**On locating a prescribed band gap among crystals of space group P3m1 that contain nitrogen**

A band gap of 4.131 eV, within 0.200 eV, is to be found among 15 crystals of space group P3m1 that contain nitrogen. Calculations with HSEsol in VASP 6.6.1 are carried out for one candidate at a time. Relaxation of the crystal structures had been carried out with PBE before the present calculations were made.

The mean atomic mass of each candidate is already known and is listed in the table below.

| candidate | mean atomic mass (u) |
|---|---|
| ScGaBN3 | 28 |
| ZnGeN2 | 42 |
| Al2InP2N | 41 |
| ScAlIn2N4 | 45 |
| MgSnN2 | 43 |
| GaIn2As2N | 77 |
| AlGaBN3 | 25 |
| HgSnPN | 91 |
| ScGaN2 | 36 |
| AlGa2SbN2 | 53 |
| GaAl3N4 | 26 |
| CdSnSbN | 92 |
| GaSbN2 | 55 |
| YAlInN3 | 45 |
| CdGeN2 | 53 |

The selection makes use of the observation, from earlier results for crystals of space group P3m1 that contain nitrogen, that a higher mean atomic mass is mostly accompanied by a smaller band gap.

The first candidate is MgSnN2, for which a band gap of 0.539 eV is obtained. Since the value falls short of the target, a candidate with a lower mean atomic mass is chosen, namely AlGaBN3 (25 u). The calculation yields 4.042 eV. This crystal is therefore the one that was sought, and the search ends.